Li2O (antifluorite): locating the biaxial strain in the (001) plane that yields a chosen strain normal to the plane

The question is at which biaxial strain in the (001) plane the strain normal to the plane of Li2O (antifluorite) reaches 0.20 %, within 0.03 %. Calculations with PET-OMAD-S in UPET 0.3.1 are used to answer it. It should be recorded that runs were possible at -2, -1, +1 and +2 % and at no other settings.

A first calculation was made at +1 %. It gave -0.13 %.

Given that a crystal that is stretched in a plane usually gets thinner across it, a value that is too low indicates on which side the next setting should lie. Accordingly, -1 % was chosen and gave 0.19 %. The target is thus met within the tolerance, and the search concludes.